We seek the pressure at which the lattice parameter a of Ti7C3N4 (I4mm) equals 3.0190 Å to within 0.0009 Å. The calculations use PET-MAD-S 1.6 as implemented in UPET. Runs are limited to 0, 1.5, 3 and 4.5 GPa, and no intermediate settings are available.

The first run, at 0 GPa, gives 3.0301 Å. Physically, pressure usually shortens the lattice parameters. As the value so far is too high, the next run was made with 3 GPa, which yields 3.0184 Å.

This agrees with the target of 3.0190 Å within the tolerance, and the search ends after two runs. Interpolated between the calculated points, 3.0190 Å is reached at about 2.85 GPa.